Adjustment of strain along [001] under uniaxial stress to reach the required minimum direct gap of B4AsP3 (I-42m)

For B4AsP3 (I-42m), the strain along [001] under uniaxial stress is varied until the minimum direct gap equals 1.55 eV within 0.02 eV. Each run is a GFN1-xTB calculation in tblite. The set of permitted settings is -3, -2, -1 and 0 %. Runs outside this set are not possible.

A first calculation at -3 % returns 1.40 eV. The extreme setting used first gave a value below the target, so the search continues on one side only, with -1 %. The result is 1.69 eV. By a linear estimate, the target lies at about -2.0 %. Running at the nearest available setting, -2 %, gives 1.54 eV. This satisfies the tolerance, so no further runs are needed. Total: three runs.